Finding the biaxial strain in the (0001) plane at which AlGaO3 (R-3) reaches a target minimum optical phonon frequency

Which biaxial strain in the (0001) plane gives AlGaO3 (R-3) a minimum optical phonon frequency of 169.5 cm⁻¹? We accept results within 0.5 cm⁻¹. The calculations use the unnamed code with PBE. The available settings are -1.6, -0.8, 0, +0.8 and +1.6 %. Runs at any other setting are not possible.

The first run, at 0 %, gives 167.4 cm⁻¹. The value is too low. We do not yet know the direction, so a second run is made at -0.8 %. The result is 169.7 cm⁻¹.

This meets the target. The search is over after two runs. To hit 169.5 cm⁻¹ exactly, the setting would be about -0.730 %, interpolated between the runs.